**Searching films that contain indium for a target surface energy**

Target: a surface energy of 1.098 J/m², within 0.050 J/m², from a pool of 15 films that contain indium. Each run covers one candidate, using PBEsol in Quantum ESPRESSO 7.5.

Known values of the mean nearest-neighbour distance, taken from earlier calculations, are given for all candidates in the table.

```
candidate         crystal structure    film  mean nearest-neighbour distance (Å)
GaIn4P5(100)                   Imm2   6.1 Å                                 2.46
ScGa2InO6(10-10)              P-3m1   5.7 Å                                 1.94
ScInO3(11-20)                  P3m1  11.8 Å                                 2.07
In3AsPN(11-20)                 P3m1   6.0 Å                                 2.34
AlIn2As3(11-20)                P3m1   4.2 Å                                 2.50
ScGaInN3(11-20)                P3m1   6.3 Å                                 2.03
In2SbP(11-20)                   R3m   6.6 Å                                 2.61
TaInS2(11-20)                 P-6m2   8.2 Å                                 2.51
InAg(11-20)                 WC type   7.9 Å                                 2.80
GaIn2N3(11-20)                 P3m1   5.1 Å                                 1.98
Al2In3P5(100)                 I-4m2   8.1 Å                                 2.43
Ga2In3SbAs4(100)               Imm2   8.5 Å                                 2.54
GaIn2AsP2(11-20)               P3m1   6.2 Å                                 2.46
Sc5InN6(100)                   C2/m   9.5 Å                                 2.12
Al3In2As4P(010)                Imm2   8.2 Å                                 2.46
```

Earlier results for films that contain indium show that those with a larger mean nearest-neighbour distance mostly have a lower surface energy. This guides the choice of candidates. The first candidate is TaInS2(11-20), with a surface energy of 1.331 J/m². Too high. Moving to a larger mean nearest-neighbour distance, we try In2SbP(11-20) (2.61 Å) and get 0.507 J/m². A linear estimate based on the last two results gives a mean nearest-neighbour distance of about 2.54 Å. Of the remaining crystals, Ga2In3SbAs4(100) is closest at 2.54 Å, and its result is 0.523 J/m². After three runs, no untried candidate has a mean nearest-neighbour distance between 2.51 Å and 2.54 Å, which is the range where the results and the search rule place the wanted crystal. Closest was TaInS2(11-20), with 1.331 J/m².